The question addressed here is which of 14 crystals of three elements reaches a longitudinal speed of sound of 5.44 km/s, with a tolerance of 0.20 km/s. It is answered by calculating the longitudinal speed of sound with PBEsol in GPAW 26.7.0, candidate by candidate.

The following table lists the candidates together with their mean atomic mass, which is already known.

```
candidate     structure  mean atomic mass (u)
Al4GaAs5            I-4                    55
Si2GeO6              Cm                    25
Cd2TeSe            P3m1                   108
TiSi2C3            P3m1                    23
Mg3HgS4           P-4m2                    50
Al2PN               R3m                    25
Al2AsP            P-4m2                    40
NaSrSb            P-62m                    77
MgAgBi     half-Heusler                   114
Ni2AgGe         Heusler                    74
Al2GaAs3             Cm                    58
MgSnN2             P3m1                    43
Sc3GaC            Pm-3m                    43
InAlSb2             R3m                    96
```

In earlier results for crystals of three elements, those with a higher mean atomic mass have, for the most part, a lower longitudinal speed of sound. The selection of candidates takes this into account.

1. Calculated first, Sc3GaC gives a longitudinal speed of sound of 7.46 km/s.
2. That is too high, so the next candidate has a higher mean atomic mass: NaSrSb, at 77 u. It gives 3.88 km/s.
3. From the last two results, a linear estimate suggests a mean atomic mass of about 62 u. The nearest candidate still available is Al2GaAs3, with a mean atomic mass of 58 u. It returns 5.46 km/s.

The deviation from the target is within the tolerance, which identifies this crystal as the one sought.